For Mg2Si (antifluorite), we want the volume per atom that gives a pressure of -3.5 GPa within 0.2 GPa. Calculations with LDA in VASP settle this. The set of possible settings is limited to 20.443, 21.216, 21.233 and 21.743 Å³.

At 21.216 Å³, the first result is -2.3 GPa. The value so far is too high. Since a smaller volume means a higher pressure, the next run uses 21.233 Å³, which gives -2.4 GPa. That moved toward the target but not far enough. The next run, at 21.743 Å³, gives -3.5 GPa. The result lies within the tolerance, and the search is done after three runs.

Here is the full list of runs, kept in the order in which they were made.

```
volume per atom (Å³)  pressure (GPa)
21.216                          -2.3
21.233                          -2.4
21.743                          -3.5
```